### Screening crystals with the Heusler structure that contain platinum for a set density

The task is to find, among 12 crystals with the Heusler structure that contain platinum, a crystal with a density of 13.157 g/cm³ give or take 0.300 g/cm³. We work through the candidates one by one, using PBEsol in SIESTA.

Here is the mean atomic mass of each candidate, known before the search begins.

<table>
<tr><th>candidate</th><th>mean atomic mass (u)</th></tr>
<tr><td>LiLu2Pt</td><td>137.99</td></tr>
<tr><td>TiZn2Pt</td><td>93.43</td></tr>
<tr><td>GaPt2Re</td><td>161.52</td></tr>
<tr><td>GaPt2W</td><td>160.93</td></tr>
<tr><td>TiZnPt2</td><td>125.85</td></tr>
<tr><td>MnGaPt2</td><td>128.71</td></tr>
<tr><td>LiZn2Pt</td><td>83.20</td></tr>
<tr><td>LiGa2Pt</td><td>85.37</td></tr>
<tr><td>LiTiPt2</td><td>111.24</td></tr>
<tr><td>TiHgPt2</td><td>159.65</td></tr>
<tr><td>LiIn2Pt</td><td>107.92</td></tr>
<tr><td>LiY2Pt</td><td>94.96</td></tr>
</table>

We can use what earlier results tell us about crystals with the Heusler structure that contain platinum. In these, the ones with a higher mean atomic mass mostly also have a higher density, and this steers the search.

First up is MnGaPt2. Its density is 14.743 g/cm³.

The result is above the target. We therefore move to a lower mean atomic mass and try LiTiPt2 (111.24 u), which gives 13.134 g/cm³.

That makes this crystal the one we wanted, and the search is done.